For GaSb (wurtzite), the biaxial strain in the (0001) plane is sought at which the strain normal to the plane equals -0.48 % to within 0.05 %. The runs are done with PET-OMAD-S+D3(BJ) in UPET. The available settings are limited to -1, -0.5, +0.5 and +1 %.

The search starts at -0.5 %, which gives 0.25 %. It is known that a crystal that is stretched in a plane usually gets thinner across it. The value so far being too high, +0.5 % was chosen next and gave -0.25 %.

A linear estimate points to roughly +0.96 %, so the next run is at the nearest setting, +1 %. It gives -0.48 %. The target of -0.48 % is met within the tolerance, and the search is complete.

The runs described above are collected below in chronological order.

```
strain (%),normal strain (%)
-0.5,0.25
0.5,-0.25
1,-0.48
```